The biaxial strain in the (11-20) plane is varied until the calculated minimum direct gap of MgSiO3 (R-3) comes within 0.05 eV of 6.65 eV. All runs use AM05 in SIESTA. The crystal structures were relaxed beforehand with HSE06, a different method from the one used for these values. The admissible settings for a run are limited to -3, -1.5, 0, +1.5 and +3 %.

The search begins at 0 %, where the result is 6.33 eV. This value is too low, and a single run does not show which way to go. A second run is therefore made at +1.5 %, giving 6.05 eV.

The straight line through the two most recent points crosses the target at about -1.7 %. A run at -1.5 %, the nearest available setting, gives 6.51 eV. A straight line through the last two runs reaches the target at about -2.4 %. The nearest available setting, -3 %, gives 6.64 eV. As this is within the tolerance of the target value, no further runs were made. The search required four runs.